The question is which pressure brings the lattice parameter b of CuAg5As2S8 (C2) to 10.57 Å, within 0.01 Å. Calculations with PBEsol in Quantum ESPRESSO 7.5 answer it. Runs are possible only at 0, 0.5, 1, 1.5 and 2 GPa.

At 0 GPa, the first result is 10.71 Å. The value so far is too high. It is known that pressure usually shortens the lattice parameters. This points to 0.5 GPa. The run there gave 10.68 Å. A straight line through the last two results points to roughly 2.33 GPa. The next run uses 2 GPa, the nearest setting. It yields 10.57 Å. The result lies within the tolerance. No further runs are needed.